The aim is to find the pressure at which the volume per atom of SnSiO4 (Cmmm) comes to 10.187 Å³, within 0.020 Å³, using PBE calculations in the unnamed code. Calculations can be carried out only at the following settings: 0, 2, 4 and 8 GPa.

At 8 GPa, the first run gives 9.864 Å³. Physically, pressure lowers the volume per atom. The value so far being too low, the next run uses 2 GPa and produces 10.110 Å³. Next, a linear estimate through the last two runs gives about 0.1 GPa, so the run is made at 0 GPa, the nearest available. It gives 10.201 Å³. That result lies within the tolerance, so the search stops here after three runs.